Calculations with PBE, run in VASP, can tell us at which biaxial strain in the (100) plane the in-plane stress of In2CuAgSe2S2 (P-4) comes to -0.37 GPa, within a tolerance of 0.08 GPa. The calculations can only be carried out at a fixed set of settings, namely -1.6, -0.8, +0.8 and +1.6 %.

At +0.8 %, the starting point, the result is 0.38 GPa.

The value so far is too high. Since more stretching needs more tensile stress, the next setting to try is -0.8 %, on the side this points to. It gives -0.42 GPa.

That result lies within the tolerance, and the search ends here, after two runs.